## Screening of films that contain niobium for a given surface energy

We ask which of 9 films that contain niobium has a surface energy of 1.397 J/m², within 0.090 J/m². We compute the surface energy for one candidate at a time with r2SCAN+rVV10 in the unnamed plane-wave code. The table gives the mean nearest-neighbour distance of the candidates, taken from earlier calculations.

| candidate | crystal structure | film | mean nearest-neighbour distance (Å) |
|---|---|---|---|
| Nb2O5(010) | Pmmn | 12.9 Å | 1.859 |
| MgNb2S4(001) | Pnnm | 5.0 Å | 2.395 |
| NbNiO4(010) | P2/c | 10.9 Å | 1.876 |
| LiNbO3(11-20) | R3c | 5.1 Å | 1.851 |
| NbVO5(010) | Cm | 5.5 Å | 1.735 |
| NbAlO4(010) | Pbcn | 11.3 Å | 1.828 |
| Nb2Ni(100) | I4/mcm | 12.3 Å | 2.535 |
| NbWMo2(010) | Cmm2 | 9.1 Å | 2.693 |
| NbN(11-20) | WC type | 11.7 Å | 2.170 |

In earlier results for films that contain niobium, a larger mean nearest-neighbour distance usually accompanies a higher surface energy. Candidates are chosen with this in mind.

The first candidate is NbVO5(010). Its surface energy comes out as 0.724 J/m².

The result is too low. We therefore pick a crystal with a larger mean nearest-neighbour distance: NbNiO4(010), at 1.876 Å. It gives 1.475 J/m².

The search is complete after two runs, as this crystal meets the target within the tolerance.